Task: find the strain along [100] under uniaxial stress at which the volume per atom of CdCu2SnTe4 (I-42m) reaches 29.192 Å³, within 0.010 Å³. Calculations with SOGGA in VASP 6.6.1 answer this. The available settings are -1.5, 0, +1.5 and +3 %, and nothing in between can be run.

At 0 %, the first result is 29.101 Å³.
So far the result is too low, and stretching a crystal usually gives it more volume. That points to +3 %, which gives 29.282 Å³.
From the last two runs, a linear estimate gives roughly +1.5 %. +1.5 % is the nearest setting on offer, and it yields 29.194 Å³.
Here the search ends, since the result is within the tolerance.